At which biaxial strain in the (001) plane does the minimum direct gap of Si2N2O (Cmc2_1) reach 6.68 eV, within 0.04 eV? Calculations with HSE06@PBE in GPAW 26.7.0 answer this. Before these calculations, all structures had been relaxed with PBEsol. Calculations are available only at -2.4, -1.2, 0, +1.2 and +2.4 %.

The first run, at 0 %, gives 6.50 eV. This is too low, and one run does not show which way to go, so a second run follows at −2.4 %. It gives 6.91 eV. By a straight line through the last two points the target lies at about −1.1 %. The run at −1.2 %, nearest to it, gives 6.70 eV. The search therefore ends, since the result is within the tolerance.